We want the pressure at which GaIn3Te2S2 (F222) has a mean nearest-neighbour distance of 2.79 Å, give or take 0.01 Å. To find it we run WC calculations with SIESTA. What we have to work with is a fixed set of settings, namely 0, 1.5, 3, 4.5 and 6 GPa.

Our opening run at 0 GPa yields 2.81 Å. The value so far is too high, and since pressure usually brings the atoms closer together, the next setting to try is 3 GPa, which gives 2.77 Å. Following a straight line through the last two results lands us near 1.5 GPa. Running at the closest setting, 1.5 GPa, we get 2.79 Å. That result is within the tolerance, and the search ends.